Which pressure gives SnS2 (Fd-3m) a lattice parameter a of 10.1330 Å within 0.0100 Å? Calculations with PBEsol in VASP answer this. The accessible settings are limited to 0, 1, 2 and 3 GPa.

A first calculation at 0 GPa returns 10.3547 Å.

Because pressure usually shortens the lattice parameters, a value that is too high points to 2 GPa as the next setting. That run gives 10.2027 Å.

A straight line through the last two runs reaches the target at about 2.9 GPa. The nearest available setting is 3 GPa, which gives 10.1373 Å.

This is within the tolerance, so the search ends after three runs.